One of 11 crystals of space group F-43m is to be identified whose maximum zone-centre phonon frequency without LO shift comes to 323.5 cm⁻¹, within 20.0 cm⁻¹. The candidates are calculated in turn with GFN1-xTB in tblite 0.8.0.

For each candidate, the table below gives the volume per atom obtained in previous calculations.

<table>
<tr><th>candidate</th><th>volume per atom (Å³)</th></tr>
<tr><td>GaW4Se8</td><td>19.9</td></tr>
<tr><td>Ge7Sn8C</td><td>25.9</td></tr>
<tr><td>Si7PbC8</td><td>11.9</td></tr>
<tr><td>Si5SnN8</td><td>9.4</td></tr>
<tr><td>HfSi4GeN8</td><td>9.9</td></tr>
<tr><td>Si5PbN8</td><td>9.9</td></tr>
<tr><td>Al2AsP</td><td>21.4</td></tr>
<tr><td>HfSi5N8</td><td>9.7</td></tr>
<tr><td>ZrSi5N8</td><td>9.6</td></tr>
<tr><td>Ga4CdSnO8</td><td>12.2</td></tr>
<tr><td>In2AsP</td><td>27.2</td></tr>
</table>

For crystals of space group F-43m, previous calculations indicate that the maximum zone-centre phonon frequency without LO shift is mostly lower where the volume per atom is larger. The candidates are selected on this basis. The search begins with Si5SnN8. Its maximum zone-centre phonon frequency without LO shift is 831.6 cm⁻¹. Being above the target, the result points to a crystal with a larger volume per atom. For Ge7Sn8C, with 25.9 Å³, the calculation gives 449.2 cm⁻¹. The result exceeds the target. The next candidate is therefore In2AsP, whose volume per atom is larger at 27.2 Å³. Its result is 326.6 cm⁻¹. Since this crystal matches the target of 323.5 cm⁻¹, the search concludes with it.